For SiGeO4 (Cmmm), the biaxial strain in the (100) plane is changed until the minimum optical phonon frequency is 167.43 cm⁻¹, within 1.00 cm⁻¹. All runs are done with PBEsol in VASP. Only the values -2, -1, 0, +1 and +2 % can be sampled in the calculations.

The first run, at 0 %, gives 181.51 cm⁻¹. The value is too high. With one run, the direction is not yet known. A second run at -1 % gives 175.42 cm⁻¹. The last two runs, joined by a straight line, point to about -2.3 %. At -2 %, the nearest available setting, the result is 167.94 cm⁻¹. This is within the tolerance of the target. The search ends here.